We calculate the shear modulus of 11 crystals of space group Pmma with SevenNet-l3i5 in SevenNet, one candidate at a time, until one comes within 5.00 GPa of 70.11 GPa.

For reference, the candidates and their mean nearest-neighbour distances from earlier calculations are:

\begin{tabular}{lr}
\hline
candidate & mean nearest-neighbour distance (Å) \\
\hline
SiSn & 2.51 \\
Sr2SiGeO6 & 2.02 \\
NiCuSn2 & 2.56 \\
GeSn & 2.59 \\
HfCoSi2 & 2.43 \\
WMoN2 & 2.19 \\
CuAgSn2 & 2.71 \\
HfPdSi2 & 2.57 \\
MnCoTe2 & 2.58 \\
Ni2CuGe2 & 2.44 \\
TaNbN2 & 2.22 \\
\hline
\end{tabular}

Among crystals of space group Pmma, a larger mean nearest-neighbour distance has mostly gone with a lower shear modulus in earlier results, and the search uses this to choose candidates.

Our first calculation is for MnCoTe2, with a result of 40.69 GPa. Too low, so we pick a candidate with a smaller mean nearest-neighbour distance. Ni2CuGe2 has 2.44 Å and gives 44.07 GPa. We need to go up, so we try HfCoSi2, whose mean nearest-neighbour distance of 2.43 Å is smaller. The calculation gives 62.63 GPa. That is too low, so we move to a crystal with a smaller mean nearest-neighbour distance: TaNbN2, at 2.22 Å. It gives 161.37 GPa. The search ends here without a match. Based on the results so far and the rule that guided the search, the wanted crystal should have a mean nearest-neighbour distance between 2.22 Å and 2.43 Å, but none of the untried candidates falls in that range. The closest result came from HfCoSi2, at 62.63 GPa.